A search of point defects in crystals that contain selenium for a prescribed change in volume per atom

The question is which of 9 point defects in crystals that contain selenium has a change in volume per atom of -1.09 %, within 0.10 %. The change in volume per atom is calculated for one candidate at a time with r2SCAN+D3(BJ) in the unnamed plane-wave code.

The following table lists the candidates together with their distance to the site's neighbours, taken from earlier calculations.

| candidate | crystal structure | defect | mean distance to neighbours (Å) |
|---|---|---|---|
| Ga3InTeSe3 | P3m1 | Cl-doped, cell of 32 atoms | 2.628 |
| Zr2Sn2SeS7 | P3m1 | 14.3% Br | 2.787 |
| TiMoSe2S2 | P3m1 | P-doped, cell of 24 atoms | 2.392 |
| Ga8Se5S3 | P3m1 | Ge-doped, cell of 48 atoms | 2.470 |
| MoSe2 | P6_3/mmc | 25% La | 2.921 |
| SnSe2 | CdI2 type | Lu-doped, cell of 27 atoms | 2.785 |
| AlSe | P6_3mc | As-doped, cell of 48 atoms | 2.391 |
| WSe2 | P6_3/mmc | Sn-doped, cell of 24 atoms | 2.924 |
| ZrSn3Se8 | P2/m | In-doped, cell of 36 atoms | 2.751 |

Earlier results for point defects in crystals that contain selenium show that those with a larger distance to the site's neighbours mostly have a larger change in volume per atom. This guides the choice of the next candidate.

Starting with Sn-doped WSe2, one obtains 1.83 %. Too high a result calls for a smaller distance to the site's neighbours. The candidate In-doped ZrSn3Se8, at 2.751 Å, gives -1.13 %. The crystal sought has thereby been found, after two runs in total.